We search 11 crystals of two elements for a minimum direct gap of 1.76 eV, allowing 0.20 eV. One candidate at a time is calculated with HISS in the unnamed plane-wave code. The structures used here come from an earlier relaxation with HSE06. The table below lists the mean atomic mass of every candidate, known beforehand.

\begin{tabular}{lr}
\hline
candidate & mean atomic mass (u) \\
\hline
ZnP2 (Pna2\_1) & 42.4 \\
SiSe2 (C222\_1) & 62.0 \\
GeSe2 (I-42d) & 76.9 \\
SrS3 (Aea2) & 46.0 \\
ZrO2 (P2\_1/c) & 41.1 \\
Li2O (antifluorite) & 10.0 \\
SiS2 (C222\_1) & 30.7 \\
GeN2 (Pa-3) & 33.5 \\
HfO2 (Pca2\_1) & 70.2 \\
TiO2 (Pbcn) & 26.6 \\
ZnTe (P6\_422) & 96.5 \\
\hline
\end{tabular}

Earlier results hold a useful trend for crystals of two elements. Their minimum direct gaps mostly fall as their mean atomic masses rise, so a higher mean atomic mass points to a smaller minimum direct gap, and this guides the choice.

The first candidate is SiSe2, with a minimum direct gap of 3.31 eV. Too high, so we move to a higher mean atomic mass. For GeSe2, with 76.9 u, the result is 3.21 eV. Above the target: the next choice is ZnTe, with a higher mean atomic mass of 96.5 u, giving 1.67 eV. This is the crystal sought. It was found after three runs.